# Films that contain antimony screened by work function

This search looked among 12 films that contain antimony for one with a work function of 4.29 eV, within 0.05 eV. Candidates were calculated one after another using PBE in VASP.

Earlier calculations had already given the mean nearest-neighbour distance for every candidate, as shown in the following table.

| candidate | crystal structure | film | mean nearest-neighbour distance (Å) |
|---|---|---|---|
| SrZrGaSb(010) | Amm2 | 6.3 Å | 2.814 |
| In5Bi3Sb2(100) | – | 12 Å, Sb at the surface | 3.047 |
| MnSb(11-20) | NiAs type | 8.2 Å | 2.697 |
| Fe2Sb3As(010) | – | 13 Å, As at the surface | 2.469 |
| Ba4BiSb(100) | I4mm | 10.7 Å | 3.545 |
| CaGa2Sb2(11-20) | R-3m | 6.5 Å | 2.703 |
| InSb2(001) | – | 7 Å, Sb at the surface | 3.336 |
| Hf3Sb(0001) | P6_3/mmc | 10.3 Å | 3.019 |
| TaCoSb(110) | half-Heusler | 10.5 Å | 2.506 |
| GaIn2Sb2P(010) | Imm2 | 13.3 Å | 2.613 |
| Cu4SbAs(001) | – | 12 Å, As at the surface | 2.562 |
| InNi2Sb(100) | Pmn2_1 | 5.7 Å | 2.527 |

The choice of the next candidate was guided by earlier results for films that contain antimony: in these, a larger mean nearest-neighbour distance was mostly found together with a smaller work function.

1. InNi2Sb(100) was taken as the first candidate. Its work function was 4.48 eV.
2. This was too high, so a crystal with a larger mean nearest-neighbour distance came next: GaIn2Sb2P(010), with a mean nearest-neighbour distance of 2.613 Å. It gave 4.44 eV.
3. The straight line through the two latest results met the target at a mean nearest-neighbour distance of about 2.935 Å, and Hf3Sb(0001), at 3.019 Å, was the nearest candidate left. It gave 4.08 eV.
4. A linear estimate from the last two results placed the target near a mean nearest-neighbour distance of 2.782 Å. The closest remaining candidate was SrZrGaSb(010), at 2.814 Å, which gave 3.32 eV.
5. Contrary to the rule of thumb, SrZrGaSb(010) took the value further from the target. The mean nearest-neighbour distance alone did not decide the outcome, and the search went on. Since the value was too low, MnSb(11-20) was calculated next, as its mean nearest-neighbour distance of 2.697 Å was smaller. The result was 4.32 eV.

This was the crystal that had been looked for, and the search ended after five runs.